Among 9 crystals of two elements, we seek one with a minimum direct gap of 1.282 eV (within 0.200 eV). Candidates are calculated singly, with G0W0@LDA in ABINIT 10.8.3, until one meets this. All structures had first been relaxed with rev-vdW-DF2, and the calculations were then done on them. The mean atomic mass is already known for every candidate and is listed in the table below.

```
candidate          mean atomic mass (u)
BN (P6_3/mmc)                      12.4
GeS (R3m)                          52.3
BN (wurtzite)                      12.4
PbTe (rock salt)                  167.4
HfSe2 (CdI2 type)                 112.1
MoTe2 (P6_3/mmc)                  117.0
BN (P-6m2)                         12.4
GeTe (wurtzite)                   100.1
GeTe (rock salt)                  100.1
```

Among crystals of two elements, a higher mean atomic mass has mostly gone together with a smaller minimum direct gap in earlier results, and this is used to choose among the candidates.

For the first candidate, PbTe, the minimum direct gap comes out at 1.006 eV. As the result lies below the target, the next choice is MoTe2, with a lower mean atomic mass of 117.0 u. It gives 1.333 eV. This crystal is therefore the one we were looking for, and no further candidates need checking.